We seek the strain along [001] under uniaxial stress at which AlGa2In2As5 (Cm) attains a band gap of 0.86 eV, within 0.01 eV, using HSE06@PBE calculations in GPAW 26.7.0. Before these calculations, the structures were relaxed using r2SCAN. Calculations are, however, available only at 0, +0.5, +1 and +1.5 %, so the answer must be drawn from these settings alone.

We begin at 0 %, which gives 0.89 eV. At the extreme setting tried first, the value came out too high. This leaves only the settings on one side of it, and of these +1 % is the next to be tried, yielding 0.83 eV. On a linear estimate, the target should be met at approximately +0.50 %. The closest setting on offer is +0.5 %, and there the result is 0.86 eV. This falls within the tolerance, and the search concludes after three runs.